Solution: choosing the pressure that gives ZnS (wurtzite) its wanted elastic constant C33

For ZnS (wurtzite), find the pressure at which the elastic constant C33 comes to 173.60 GPa within 2.00 GPa. Each run is a calculation with PET-OMAD-S in UPET 0.3.1. Runs can be done only at 0, 2.5, 5 and 7.5 GPa.

The first run, at 0 GPa, gives 145.29 GPa. Result of the first run: too low, at an extreme setting. That leaves the settings on one side only. Next: 5 GPa, which gives 173.78 GPa.

Since this lies within the tolerance of the target value, no further runs are needed. Exactly 173.60 GPa would lie near 4.97 GPa, interpolated between the runs.